For Ni3Sn2S2 (R-3m), the question is what pressure gives a density of 7.260 g/cm³, within 0.030 g/cm³. Runs at different settings were calculated in MACE 0.3.16 with MACE-MPA-0. Calculations can only be carried out at the following settings: 0, 2.5, 5 and 7.5 GPa.

The search starts at 0 GPa, where the result is 6.895 g/cm³.

At this stage the value is too low. Since pressure raises the density, the search moved to 2.5 GPa, and the calculation there gave 7.097 g/cm³.

A straight line through the last two runs reaches the target at about 4.5 GPa. The nearest setting available is 5 GPa, which gives 7.275 g/cm³.

This meets the target of 7.260 g/cm³ within the tolerance, and the search ends.